Selection among crystals that contain germanium of a crystal with a prescribed volume per atom

The following question is considered: which of 11 crystals that contain germanium has a volume per atom of 10.6 Å³, within 0.8 Å³? The volume per atom is obtained with r2SCAN in VASP, one candidate after another.

For all candidates the mean atomic mass is known in advance. The values are given in the following table.

```
candidate     structure  mean atomic mass (u)
LuTaSiGeO8        I-4m2                  48.7
GeSn4PbSe6         C2/m                 102.4
Si5GeSn2             Pm                  56.3
Ge3SnTe2Se2        C2/m                  93.7
Ge2Sb2Te3SeS         Cm                  98.1
GeC7                 Cm                  19.6
GeSnSe2            R-3m                  87.3
Au2GeTe3           Imm2                 141.6
Zn3SiGe2C3S3       P31c                  41.8
SiGeSn2O8          Pmmn                  38.8
SiGe5              P3m1                  65.2
```

The selection makes use of the observation, from earlier results for crystals that contain germanium, that a higher mean atomic mass is mostly accompanied by a larger volume per atom.

A value of 14.7 Å³ results for Zn3SiGe2C3S3, the first candidate. A crystal with a lower mean atomic mass is needed because the last value is too high. The choice falls on GeC7 (mean atomic mass 19.6 u), which gives 7.2 Å³. If the last two results are joined by a straight line, the target corresponds to a mean atomic mass of about 29.7 u. Among the remaining crystals, SiGeSn2O8, at 38.8 u, lies nearest. It yields 10.3 Å³. The result lies within the tolerance of the target, so this is the crystal that was looked for, and the search is concluded after three runs.